So, for Ga3InSe2S2 (P3m1): which strain along [1-100] under uniaxial stress brings its transverse strain to -0.59 %, to within 0.06 %? We'll work it out with MACE-MPA-0+D3(BJ), using MACE 0.3.16. Keep in mind that the choices are -3, -1.5, +1.5 and +3 %. We can't do a run at any other setting.

The first run, at -1.5 %, gives 0.32 %.

The value so far is too high, and we know that a crystal that is stretched in one direction usually shrinks across it. That points us to +3 %, which gives -0.57 %. That lands inside the tolerance around the target of -0.59 %, so we stop.